We sought the pressure at which the lattice parameter a of Rh2S3 (R-3c) reaches 6.125 Å, within 0.003 Å. The lattice parameter a was calculated with MACE-MPA-0 in MACE. Only 0, 1.5, 3 and 6 GPa are available as settings for the runs.

A first calculation at 0 GPa yields 6.139 Å. It is known that pressure usually shortens the lattice parameters. The result so far was too high, so the next setting was 3 GPa. This gave 6.110 Å. The linear estimate is 1.4 GPa. The nearest setting we can use is 1.5 GPa. It gives 6.124 Å. The search stops here, since the result matches 6.125 Å within the tolerance.